The lattice parameter b of MgTe (wurtzite) depends on the share of Te replaced by Se. The setting at which it reaches 7.44 Å, within 0.03 Å, is located here by calculations with PBEsol in VASP. The available settings are restricted to 0, 25, 50, 75 and 100 %, and no intermediate values can be computed.

At 0 %, the starting point, the result is 7.90 Å. The next run uses 25 % and gives 7.74 Å. It was chosen because the first run, at a setting at one end of the range, had given a value that was too high, which left only settings on one side. A linear estimate from the last two results places the target near 72 %. The run is therefore made at 75 %, the closest setting available, and yields 7.44 Å. This result agrees with the target of 7.44 Å within the tolerance, and the search ends after three runs.